Finding the pressure that sets the band gap of BN (Fmm2)

For BN (Fmm2), the pressure is changed until the band gap is 3.12 eV, within 0.02 eV. All runs are done with rev-vdW-DF2 in Quantum ESPRESSO 7.5. Only the values 0, 1, 2 and 4 GPa can be sampled in the calculations.

At 0 GPa, the first run gives 3.38 eV. Run one used the outermost setting, and the value came out too high. The remaining settings are all on one side. The search moved to 2 GPa. This run gave 3.11 eV. The result is within the tolerance, so the search stops. In total we made two runs. Interpolation between the runs gives about 1.93 GPa for a value of exactly 3.12 eV.